**Locating the biaxial strain in the (010) plane at which Ba3ZrTi2O9 (Pmm2) attains a target effective electron mass**

This search seeks the biaxial strain in the (010) plane for which Ba3ZrTi2O9 (Pmm2) has an effective electron mass of 0.715 mₑ, with a tolerance of 0.004 mₑ. Each run is a PBEsol calculation performed in VASP. Within this study, a crystal can be evaluated at 0, +1, +2 and +3 % only.

The initial setting is +3 %. This gives 0.795 mₑ.
The first run used the extreme setting, and the value it gave is too high. Only settings on one side of the range remain, so +2 % is tried next. It gives 0.755 mₑ.
A linear estimate from the last two runs places the target near +1.0 %. The closest setting available is +1 %, which yields 0.727 mₑ.
The direction of the last step was correct, but its size was insufficient. At 0 %, further along, the result is 0.708 mₑ.
The search ends without a setting that satisfies the tolerance. Between the neighbouring settings 0 % and +1 % the result passes the target of 0.715 mₑ, but neither is close enough. The best available is 0 %, at 0.708 mₑ. Linear interpolation places the target at about +0.4 %.

The following table summarises all runs in the sequence in which they were performed.

```json
[
  {"strain (%)": 3, "electron mass (mₑ)": 0.795},
  {"strain (%)": 2, "electron mass (mₑ)": 0.755},
  {"strain (%)": 1, "electron mass (mₑ)": 0.727},
  {"strain (%)": 0, "electron mass (mₑ)": 0.708}
]
```